This exercise finds the strain along the line at right angles to a shortest lattice vector under uniaxial stress giving Bi3SbSe6 (single layer) a band gap of 1.739 eV, within 0.010 eV. All runs are PBE0@PBE calculations in GPAW. All structures had been relaxed beforehand with PBEsol. The choice of settings is limited to -1, 0, +1 and +2 %.

We start at 0 % and obtain 1.815 eV.

The result exceeds the target. A second run at +2 % is needed to see the trend, and it yields 1.675 eV.

Fitting a straight line to the last two results puts the target near +1.1 %. The run at +1 %, the nearest setting, gives 1.746 eV.

This meets the target of 1.739 eV within the tolerance, and the search stops.

The table below lists all runs described above, in the order in which they were made.

```
strain (%)  band gap (eV)
0                   1.815
2                   1.675
1                   1.746
```